At what pressure does the lattice parameter b of Co3NiSi8 (Cmmm) reach 10.6794 Å, within 0.0100 Å? Calculations with PBE in SIESTA 5.4.2 are used to answer this. Only the settings 0, 5, 10 and 15 GPa may be used for the runs.

A first run at 0 GPa gives 10.7745 Å. The last value was too high, and pressure usually shortens the lattice parameters. Accordingly, 5 GPa is tried next and yields 10.6787 Å. The target of 10.6794 Å is met at 5 GPa, with 10.6787 Å, after two runs. The runs, interpolated, put exactly 10.6794 Å at a setting of about 4.96 GPa.